Calculations at the LDA level with FLEUR were used to find the strain along [0001] under uniaxial stress for which the minimum direct gap of CrSi2 (P6_422) equals 0.471 eV to within 0.006 eV. The structures used here were obtained from a preceding relaxation with r2SCAN. The search is limited to the values -2.4, -1.2, 0, +1.2 and +2.4 %, at which calculations can be performed.

A first run at 0 % gave 0.495 eV. A second run at −1.2 % was made to determine the direction, since the first value was too high. It yielded 0.468 eV. The deviation from the target of 0.471 eV is smaller than the tolerance, and the search was stopped at this point.